A minimum direct gap of 0.895 eV, within 0.040 eV, is targeted for W3MoO12 (P4) by varying the biaxial strain in the (001) plane. All runs were made in Quantum ESPRESSO with PBEsol. It should be kept in mind that calculations are possible at -2, -1, 0, +1 and +2 % and at no other settings.

A first calculation was made at 0 %, giving 0.725 eV. As the result is too low and the direction is not yet clear from one point, +1 % was tried as well. This gives 0.448 eV.

A straight line through the last two runs reaches the target at about −0.6 %. The nearest available setting is −1 %, which gives 0.826 eV. Moving in the same direction, a run at −2 % was made, since the last step did not go far enough. It yields 0.914 eV. The result is close enough to the target of 0.895 eV, and four runs were needed in total.